## Crystals that contain indium screened for a given band gap

The task was to find which of 10 crystals that contain indium had a band gap of 1.567 eV, within 0.090 eV. The band gap was calculated with LDA in VASP 6.6.1 for one candidate at a time.

The mean nearest-neighbour distance of each candidate was already known from earlier calculations and is listed below.

```
candidate	structure	mean nearest-neighbour distance (Å)
GaInO3	R-3	1.9709
Sc4InN5	R-3m	2.2260
Y2AlGa2InN6	P1	1.9745
Ga3InN4	P-43m	1.9673
AlIn3As3N	P3m1	2.3800
Al4GaInN6	P3m1	1.9020
AlGaIn4As6	P3m1	2.5226
In7Pt3	Im-3m	2.7557
ScZrInCo2	Cmmm	2.5404
Sc2AlGaIn2N6	C2	2.1142
```

Previous results for crystals that contain indium pointed to a smaller band gap in those with a larger mean nearest-neighbour distance, and this served as the guide for the search.

The calculation for the first candidate, In7Pt3, gave 0.000 eV. Because the last result was too low, Sc4InN5, with a smaller mean nearest-neighbour distance of 2.2260 Å, was calculated next and gave 0.308 eV. The value fell short of the target, so the search turned to a crystal with a smaller mean nearest-neighbour distance, Al4GaInN6 at 1.9020 Å. The result was 1.544 eV. With this result close enough to 1.567 eV, the search among the crystals was complete.